Target ionisation energy of SrSO3 (P2_1/m): search over thickness of a film with (010) faces

Sought: the thickness of a film with (010) faces that gives SrSO3 (P2_1/m) an ionisation energy of 5.980 eV, within 0.001 eV. All runs were made with r2SCAN in the unnamed plane-wave code. No settings other than 7.9, 10.5, 13.1 and 15.7 Å were considered in the calculations.

The value obtained in the first run, at 13.1 Å, is 5.983 eV. As the value is too high and a single run gives no direction, a further run at 7.9 Å is required. It gives 5.877 eV.

The results at 7.9 Å and 13.1 Å bracket the target. A run at 10.5 Å, in between, gives 5.980 eV. This value lies within the tolerance, so the search was concluded after three runs.